Matching a specified mean nearest-neighbour distance among crystals of space group C2/c

Using VASP and PBE, the mean nearest-neighbour distance is calculated for candidates from a set of 9 crystals of space group C2/c, one at a time, until a value within 0.030 Å of 2.520 Å is found. Candidates and their known mean atomic mass:

```
candidate	mean atomic mass (u)
YMn2O4	37.5
Hf2TiN3	74.5
NaVO3	24.4
Zr3HfO8	48.3
LiAuSe2	90.5
Ru2Mo	99.4
Zr2TiSnS8	50.5
CO2	14.7
MgSiO3	20.1
```

In earlier results for crystals of space group C2/c, crystals with a higher mean atomic mass mostly also had a larger mean nearest-neighbour distance, and this is used to direct the search.

1. Starting with MgSiO3, the calculation yields a mean nearest-neighbour distance of 1.710 Å.
2. Since the value falls short of the target, the search moves to a higher mean atomic mass. Hf2TiN3, at 74.5 u, gives 2.205 Å.
3. To raise the result, Ru2Mo is chosen, whose mean atomic mass is higher (99.4 u). Its value is 2.663 Å.
4. Linear estimate: target at mean atomic mass ≈ 91.6 u. Nearest remaining candidate: LiAuSe2, mean atomic mass 90.5 u. Result: 2.540 Å.

This crystal meets the criterion, which concludes the search.